**Finding a crystal with a target density of states near the Fermi level among crystals that contain molybdenum**

Among 10 crystals that contain molybdenum, find one with a density of states near the Fermi level of 0.24 states/eV per atom (tolerance 0.02 states/eV per atom). Calculations: vdW-DF in SIESTA 5.4.2, one candidate per run. Relaxation was done separately, with PBEsol. For all candidates the mean atomic mass is known already:

```
candidate            mean atomic mass (u)
Ag6Mo (Fm-3m)                       106.2
W4Mo3 (Fmm2)                        146.2
Tl6Mo (Fm-3m)                       188.9
WMoC (P3m1)                          97.3
Ta3Mo3N4 (P4mm)                      88.7
Sr2MoO4 (I4/mmm)                     47.9
WMo (Cmmm)                          139.9
CoNi2PtMo4 (P4/mmm)                  94.4
AlMoB (Cmcm)                         44.6
W3Mo2 (I4/mmm)                      148.7
```

Among crystals that contain molybdenum, those with a higher mean atomic mass have mostly had a higher density of states near the Fermi level in earlier results. That guides which candidate to try.

Starting with Ag6Mo: 0.49 states/eV per atom. Too high. A lower mean atomic mass should help, so Sr2MoO4 (47.9 u) comes next and yields 0.35 states/eV per atom. Since the value is too high, the next candidate is AlMoB, whose mean atomic mass is lower (44.6 u). Result: 0.23 states/eV per atom. So this one matches 0.24 states/eV per atom, and the search ends here.